The pressure at which BaSnSO2 (P4/mmm) reaches a chosen volume per atom

At which pressure does the volume per atom of BaSnSO2 (P4/mmm) come to 18.17 Å³, within 0.08 Å³? This is determined here with PBE calculations carried out in VASP. It should be kept in mind that the runs are restricted to the settings 0, 2.5, 5 and 10 GPa.

The initial run is made at 0 GPa and gives 18.63 Å³. Pressure lowers the volume per atom, as is known from physics. With the current value too high, this fixes the side on which the next setting lies, and 5 GPa was therefore run. Its result was 17.69 Å³. By a linear estimate from the two most recent runs, the target lies at about 2.4 GPa. The calculation at the nearest available setting, 2.5 GPa, gives 18.12 Å³. This is within the tolerance, and the search ends here after three runs.